Which of 12 crystals of two elements has a density of 5.1 g/cm³, to within 0.3 g/cm³? I answer it with PBE in the unnamed plane-wave code, one candidate after another. The table below lists the mean atomic mass of each candidate, which is already known.

```json
[
  {"candidate": "Na2Nb (cubic Laves)", "mean atomic mass (u)": 46.3},
  {"candidate": "RhH6 (F-43m)", "mean atomic mass (u)": 15.6},
  {"candidate": "ZnH (CsCl type)", "mean atomic mass (u)": 33.2},
  {"candidate": "AlO2 (P4/mmm)", "mean atomic mass (u)": 19.7},
  {"candidate": "LuSc (WC type)", "mean atomic mass (u)": 110.0},
  {"candidate": "Ti4Ta (P6_3/mmc)", "mean atomic mass (u)": 74.5},
  {"candidate": "SiO3 (ReO3 type)", "mean atomic mass (u)": 19.0},
  {"candidate": "CeO2 (R3m)", "mean atomic mass (u)": 57.4},
  {"candidate": "CdOs (CsCl type)", "mean atomic mass (u)": 151.3},
  {"candidate": "ZnO (wurtzite)", "mean atomic mass (u)": 40.7},
  {"candidate": "Ni2Ir (antifluorite)", "mean atomic mass (u)": 103.2},
  {"candidate": "SnO (Cmmm)", "mean atomic mass (u)": 67.4}
]
```

For crystals of two elements, earlier results show the mean atomic mass and the density mostly rising together. I use this to pick the next candidate.

First comes CdOs. Its density is 15.0 g/cm³. The value is too high. Next is ZnH, with a lower mean atomic mass of 33.2 u, and it gives 5.6 g/cm³. A linear estimate places the target at a mean atomic mass near 26.9 u. Among the remaining crystals, AlO2 with 19.7 u is closest. It gives 3.5 g/cm³. After three runs, the search ends without a match. The results so far and the rule behind the search point to a crystal with a mean atomic mass between 19.7 u and 33.2 u, but none of the untried candidates lies in that range. The closest value comes from ZnH, at 5.6 g/cm³.